The aim is an effective hole mass of 1.072 mₑ for WMo3Te7Se (P3m1), within 0.040 mₑ, and the biaxial strain in the (0001) plane needed for it is determined by calculation (r2SCAN+rVV10, VASP 6.6.1). The choice of setting is confined to -1.5, -0.75, 0, +0.75 and +1.5 %, as runs cannot be performed anywhere else.

A first run was made at 0 %, giving 1.332 mₑ. A second run at +0.75 % was needed, because the value was too high and one run alone gives no direction. It yielded 1.186 mₑ. Drawing a straight line through the last two results gives about +1.34 % for the target. At +1.5 %, the nearest setting available, 1.073 mₑ was found. The tolerance is met, so the search is ended here.

All runs described above are listed below in the order in which they were carried out.

```
strain (%)  hole mass (mₑ)
0                    1.332
0.75                 1.186
1.5                  1.073
```